We look for the pressure at which ZnPt (P4/mmm) has a transverse speed of sound of 2.214 km/s. A result within 0.007 km/s of this counts as a match. All runs use PET-OMAD-S in UPET. The settings available to us are limited to 0, 2.5, 5 and 7.5 GPa, so the search has to stay within these values.

The search starts at 2.5 GPa, where the result is 2.125 km/s. The value is below the target. With only one result, we do not yet know which direction raises it, so we try 0 GPa next and get 2.081 km/s. The last two runs define a straight line, and that line reaches the target near 7.6 GPa. The closest setting on offer is 7.5 GPa. It gives 2.213 km/s. This is close enough to the target of 2.214 km/s, so the search ends after three runs.